Screening crystals that contain selenium by effective electron mass

Among 12 crystals that contain selenium, one with an effective electron mass of 0.307 mₑ is sought, within 0.040 mₑ. The effective electron mass comes from r2SCAN+D3(BJ) runs in VASP, one candidate after the other. Before these calculations, each structure was relaxed with r2SCAN.

Each candidate's band gap is already known from earlier calculations, as listed below.

| candidate | band gap (eV) |
|---|---|
| Zn5PbSe6 (P3m1) | 0.736 |
| Ge4Se7S (C2) | 2.057 |
| RbBSe3 (P2_1/c) | 1.883 |
| Zn2Cd2SeS3 (R3m) | 0.967 |
| Zn3HgSe2S2 (Pmm2) | 1.131 |
| Cd4TeSe2S (Pmm2) | 0.825 |
| Si3SnSe7S (P1) | 2.272 |
| Cd3HgSe2S2 (Pmm2) | 0.716 |
| ZnCu2SnSeS3 (C2) | 0.404 |
| Si2Sn2Se7S (P1) | 2.027 |
| Be3HgSe2S2 (Pmm2) | 1.827 |
| SiSn3Se7S (P1) | 1.976 |

Among crystals that contain selenium, a larger band gap has mostly gone with a larger effective electron mass in earlier results. The choice follows this trend.

The search starts with Ge4Se7S, which gives 1.154 mₑ.

Too high. Next comes Cd4TeSe2S, with a smaller band gap of 0.825 eV. Result: 0.099 mₑ.

By a straight line through the two latest results, the target lies near a band gap of 1.068 eV. Zn3HgSe2S2, at 1.131 eV, is nearest and gives 0.122 mₑ.

Too low. Next comes Be3HgSe2S2, with a larger band gap of 1.827 eV. Result: 0.297 mₑ.

This crystal meets the target of 0.307 mₑ, and the search ends after four runs.